**Finding the biaxial strain in the (100) plane that gives Ca2SiO4 (I4/mmm) a target density**

The question here is at which biaxial strain in the (100) plane the density of Ca2SiO4 (I4/mmm) reaches 3.62 g/cm³, within 0.01 g/cm³, and we answer it with BEEF-vdW calculations in VASP 6.6.1. Runs are only possible at the following settings: -1, 0, +1 and +2 %.

At +1 %, the first calculation yields 3.67 g/cm³. Our current value is too high. Physics points the way here: stretching a crystal usually lowers its density. Following that, we moved to +2 % and obtained 3.62 g/cm³. This lies within the tolerance of the target, so the search ends here, after two runs.